I ask which of 16 films with (11-20) faces has an ionisation energy of 6.356 eV, within 0.060 eV, and calculate the ionisation energy one candidate at a time with LDA in CP2K. For the crystal structures, I relied on a prior relaxation performed with PBEsol. I start from the band gap values of the candidates, known from earlier calculations and collected in the following table.

| candidate | crystal structure | film | band gap (eV) |
|---|---|---|---|
| Al3In2Sb5(11-20) | R3m | 8.9 Å | 0.7 |
| VGaC2(11-20) | R3m | 9.9 Å | 0.5 |
| Ga2In2SbAs3(11-20) | R3m | 10.6 Å | 0.6 |
| Si7C(11-20) | R3m | 3.7 Å | 0.7 |
| NaBiTe2(11-20) | R3m | 7.9 Å | 0.8 |
| AlGa2N3(11-20) | P3m1 | 4.7 Å | 1.3 |
| InAgS2(11-20) | P3m1 | 6.1 Å | 0.7 |
| SnPb2Se3(11-20) | P-3m1 | 4.3 Å | 1.1 |
| ZnS(11-20) | R3m | 3.8 Å | 3.0 |
| AlIn2P2N(11-20) | P3m1 | 3.8 Å | 1.8 |
| MgZnSe2(11-20) | R3m | 6.1 Å | 2.2 |
| YScO3(11-20) | R3c | 5.5 Å | 3.3 |
| SiPbC2(11-20) | P3m1 | 6.8 Å | 0.2 |
| ZrSiC2(11-20) | P3m1 | 6.6 Å | 0.2 |
| GaInCu2O4(11-20) | P-3m1 | 6.3 Å | 0.5 |
| NaSbTe2(11-20) | R-3m | 4.4 Å | 1.3 |

In earlier results for films with (11-20) faces, candidates with a larger band gap mostly showed a higher ionisation energy. I choose the next candidate accordingly. For the first candidate, Ga2In2SbAs3(11-20), the calculation gives 4.881 eV. Too low. A crystal with a larger band gap comes next, namely ZnS(11-20) at 3.0 eV, which gives 6.199 eV. The last two results, joined by a straight line, place the target at a band gap of roughly 3.3 eV. I take YScO3(11-20), whose band gap of 3.3 eV is closest, and obtain 6.315 eV. This crystal matches the target of 6.356 eV within the tolerance, so it is the one I was looking for. The search took three runs.